# Finding the biaxial strain in the (001) plane that gives Al2InP3 (Cmc2_1) a chosen mean nearest-neighbour distance

Our target is a mean nearest-neighbour distance of 2.3995 Å for Al2InP3 (Cmc2_1), within 0.0020 Å. We vary the biaxial strain in the (001) plane and calculate each setting with PBE in VASP 6.6.1. We treat the settings as a discrete list: -2.25, -1.5, -0.75 and 0 %. A run at any value outside this list is not possible.

At 0 %, our first run yields 2.4114 Å.

The value so far is too high. Since stretching a crystal usually moves its atoms apart, we move to -1.5 %, which gives 2.3892 Å.

A linear estimate from the last two runs points to about -0.80 %. We run at -0.75 %, the closest setting we have, and get 2.4002 Å.

This result meets the target within the tolerance, and the search ends.

All runs from the steps above appear below, listed in the order we made them.

| strain (%) | mean nearest-neighbour distance (Å) |
|---|---|
| 0 | 2.4114 |
| -1.5 | 2.3892 |
| -0.75 | 2.4002 |